Determination of the strain along [010] under uniaxial stress at which ZrO2 (P2_1/c) attains a specified uniaxial stress

This entry documents a search for the strain along [010] under uniaxial stress at which ZrO2 (P2_1/c) attains a uniaxial stress of 1.8 GPa (tolerance 0.3 GPa), using PET-MAD-S 1.6 in UPET. Results exist for the settings -1.5, -0.75, +0.75 and +1.5 % only. Intermediate settings were not computed.

The run at +1.5 %, the first of the series, gives 3.6 GPa.

As more stretching needs more tensile stress, and the value obtained so far was too high, the search continued with +0.75 %. The result was 1.8 GPa. The result is close enough to 1.8 GPa, so no further runs are needed. The search took two runs.